Calculations with LDA in CP2K were used to find the strain along [11-20] under uniaxial stress at which Si4SnC5 (R3m) attains a volume per atom of 11.06 Å³, within 0.02 Å³. No settings other than -1.5, 0, +1.5 and +3 % can be used in the calculations.

The calculation at +3 %, the first of the series, gave 11.29 Å³. Because stretching a crystal usually gives it more volume, a value that is too high indicates on which side the next setting should lie. Accordingly, +1.5 % was tried, with a result of 11.18 Å³. A straight line through the last two runs reaches the target at about -0.1 %. The nearest available setting, 0 %, gave 11.07 Å³. As this falls within the tolerance, no further settings were examined.